Goal of this workflow: a strain normal to the plane of 0.6 % (within 0.1 %) for CsMn2P2 (I4/mmm), reached by adjusting the biaxial strain in the (001) plane. Each run is a PBEsol calculation in VASP 6.6.1. Only the following settings are available for runs: -1.6, -0.8, +0.8 and +1.6 %.

The first run, at -1.6 %, gives 1.2 %.

So far the value is too high, and a crystal that is stretched in a plane usually gets thinner across it. That points to -0.8 % as the next setting, and it gives 0.6 %.

That is close enough to 0.6 %, and the search ends after two runs.